Which biaxial strain in the (110) plane brings the strain normal to the plane of MnPt (P4/mmm) to −0.530 %, within 0.100 %? The answer is sought with PBEsol in VASP 6.6.1. Calculations are available only at the following settings: -1, -0.5, +0.5 and +1 %.

At −0.5 %, the result is 0.536 %. So far the result is too high. It is known that a crystal that is stretched in a plane usually gets thinner across it. The search therefore continues with +0.5 % and obtains −0.557 %. With this value inside the tolerance, no further runs are needed. Between the runs, an interpolation places −0.530 % at about +0.475 %.